### Search of crystals that contain phosphorus for a wanted maximum zone-centre phonon frequency without LO shift

Here the task is to pick, out of 15 crystals that contain phosphorus, one whose maximum zone-centre phonon frequency without LO shift is 673 cm⁻¹, within 20 cm⁻¹. Each candidate is run separately with PBE in VASP 6.6.1.

The mean atomic mass is already known for every candidate, as listed below.

| candidate | mean atomic mass (u) |
|---|---|
| LiMgP (Pnma) | 20.7 |
| InAuP2 (P-4m2) | 93.4 |
| InTlAsP (Pmm2) | 106.3 |
| Al4AsP3 (P-43m) | 34.5 |
| In4SbP2N (P-4m2) | 82.1 |
| Al4SbAs2P (P-42m) | 51.3 |
| AlBP2 (P3m1) | 24.9 |
| AlGaInP3 (Imm2) | 50.7 |
| SnP (I4mm) | 74.8 |
| AlTlAsP (Pmm2) | 84.3 |
| Li2MnCoP2 (P-4m2) | 31.6 |
| AlB2PN2 (I-4m2) | 17.9 |
| Al2AsP (R-3m) | 40.0 |
| La2PN (P4/mmm) | 80.7 |
| Sb2AsP (P-4m2) | 87.4 |

For crystals that contain phosphorus, earlier results suggest that a higher mean atomic mass usually comes with a lower maximum zone-centre phonon frequency without LO shift, so the choice follows that trend.

The first candidate is SnP, and its maximum zone-centre phonon frequency without LO shift comes out as 230 cm⁻¹. Too low. Moving to a lower mean atomic mass, the next candidate is AlB2PN2 at 17.9 u, giving 925 cm⁻¹. The last two results, joined by a straight line, reach the target at a mean atomic mass of about 38.5 u. So next is Al2AsP, with 40.0 u, giving 317 cm⁻¹. Drawing a straight line through the last two points, the target sits near a mean atomic mass of 27.1 u. The closest remaining candidate is AlBP2 at 24.9 u, which gives 685 cm⁻¹. Close enough: this is the crystal that was wanted.